### Tuning the volume per atom of HfW3C2 (P6_3/mmc) by biaxial strain in the (0001) plane

Target: volume per atom of 13.03 Å³ for HfW3C2 (P6_3/mmc), within 0.03 Å³. Setting to vary: biaxial strain in the (0001) plane. Calculations with PBEsol in Quantum ESPRESSO 7.5. We can compute at -2, -1, 0, +1 and +2 % and at no other settings.

First calculation at +1 % gives 13.30 Å³.

The result is too high. From physics, stretching a crystal usually gives it more volume. So the search goes to -1 %. It gives 13.02 Å³.

The result is within the tolerance. The search is finished after two runs.

Interpolation puts exactly 13.03 Å³ at roughly -0.93 %.